### The Young's modulus as a selection criterion for crystals that contain potassium

Target: a Young's modulus of 41 GPa, within 3 GPa, among 12 crystals that contain potassium. Method: PET-OMAD-S in UPET 0.3.1, one candidate per run.

Earlier calculations give the mean nearest-neighbour distance for every candidate, as the following table shows.

| candidate | structure | mean nearest-neighbour distance (Å) |
|---|---|---|
| KNa2 | P6_3/mmc | 3.8630 |
| K2PtC2 | P-3m1 | 2.0931 |
| RbKTe | half-Heusler | 3.5837 |
| KTlO2 | R-3m | 2.4175 |
| RbKF2 | P4/mmm | 2.7384 |
| K2InAgCl6 | Fm-3m | 2.7487 |
| K2TaSbO6 | Fm-3m | 2.1510 |
| KTcO4 | I4_1/a | 1.8965 |
| KPbCl3 | cubic perovskite | 3.0311 |
| K2S3 | Pnma | 2.5068 |
| KNa3F4 | Pm-3m | 2.4404 |
| K8TeSe3 | Pm-3m | 3.3296 |

Earlier results for crystals that contain potassium show that those with a larger mean nearest-neighbour distance mostly have a lower Young's modulus. This guides the choice of the next candidate.

Candidate 1 is KPbCl3, giving 23 GPa.

Because the last result falls short of the target, K2InAgCl6 is taken next for its smaller mean nearest-neighbour distance of 2.7487 Å. Its result is 26 GPa.

The value is too low. We move to a smaller mean nearest-neighbour distance and take RbKF2 (2.7384 Å), which gives 40 GPa.

This value satisfies the tolerance, and the search among the crystals stops with this one.